### Search among crystals that contain aluminium for a target mean nearest-neighbour distance

This report tracks a search among 10 crystals that contain aluminium for a mean nearest-neighbour distance of 1.9430 Å within 0.0300 Å, using PET-OMat-S in UPET, one candidate per run. The mean atomic mass is available for all candidates:

| candidate | mean atomic mass (u) |
|---|---|
| AlGa2SbAs2 (P3m1) | 73.0 |
| ZnAl2O4 (spinel) | 26.2 |
| Al2Ga2BiAs3 (Fmm2) | 78.4 |
| Al5Ni2Cu2Ir (Cm) | 57.2 |
| AlCu7Ag8 (P3m1) | 83.4 |
| AlGaIn4Sb6 (Pm) | 107.2 |
| La3TiAl2O9 (P4/mmm) | 44.2 |
| Nb6AlIr (Pm-3) | 97.1 |
| Al2AgAu (P-1) | 89.7 |
| AlPd7 (Fm-3m) | 96.5 |

For crystals that contain aluminium, earlier results link a higher mean atomic mass mostly to a larger mean nearest-neighbour distance. The next candidate is chosen accordingly.

AlPd7 comes first and gives 2.7728 Å.

This is too high, so next is a crystal with a lower mean atomic mass: ZnAl2O4, with 26.2 u. It gives 1.9396 Å.

That matches the target of 1.9430 Å, so this crystal is the one sought. The search ends after two runs.